# Crystals that contain arsenic: looking for a chosen formation energy

Among 12 crystals that contain arsenic I want to find one with a formation energy of -0.7958 eV/atom, within 0.0300 eV/atom. The formation energy is computed with PBEsol in Quantum ESPRESSO for one candidate after another.

The table below lists the mean atomic mass of each candidate, which is already known.

```
candidate           mean atomic mass (u)
Ga2In3As5 (C2)                        86
TiNbAsC (R3m)                         57
AlAs (wurtzite)                       51
Cd4Ge4As7P (R3m)                      81
Ga5As2P3 (I-4m2)                      59
Al3As2P (P3m1)                        44
AlGa3InAs5 (Imm2)                     73
Al2In2As3P (R3m)                      67
AlGa5As3P3 (Pm)                       58
AlGa2AsP2 (C222_1)                    51
Ga2In4Sb3AsP2 (P1)                    92
Al4Ga3As2N5 (R3m)                     38
```

Earlier results for crystals that contain arsenic show that those with a higher mean atomic mass mostly have a higher formation energy. I use this to guide my choice. Starting with Al2In2As3P, I get -0.3066 eV/atom. Since the value lies above the target, I choose a crystal with a lower mean atomic mass. This is Al4Ga3As2N5 (38 u), which gives -0.8116 eV/atom. This is close enough to the target of -0.7958 eV/atom, so I stop here with this crystal after two runs.